To find the biaxial strain in the (001) plane that gives Al4Sb3As (Amm2) a minimum direct gap of 0.88 eV (within 0.02 eV), I ran a series of HSE06 calculations in PySCF 2.15.1. Before these calculations, the structures had been relaxed with a different method, PBE. Only the following settings can be run: -0.8, 0, +0.8 and +1.6 %.

I started at 0 %, which gives 1.02 eV. That is too high, and from one run alone it is not clear which way to go, so a second run is made at +1.6 %. It gives 0.84 eV. Going between 0 % and +1.6 %, where the target must lie, the run at +0.8 % gives 0.93 eV. Between the neighbouring settings +0.8 % and +1.6 % the result passes through 0.88 eV, but neither run lands within tolerance, so no setting qualifies. The nearest is +1.6 %, giving 0.84 eV. A linear estimate between the two places the target near +1.24 %.